The task is to find the biaxial strain in the (001) plane at which the band gap of MgZnSn4O10 (Amm2) reaches 1.40 eV, within 0.01 eV. PBEsol calculations in VASP provide the answer. We can run calculations only at -2, -1, 0, +1 and +2 %.

The search begins at 0 %, which gives 1.33 eV. That is too low, and one run does not show which way to go, so the second run uses -2 %. It gives 1.40 eV. The run at -2 % returns 1.40 eV, which meets the target of 1.40 eV. We stop after two runs.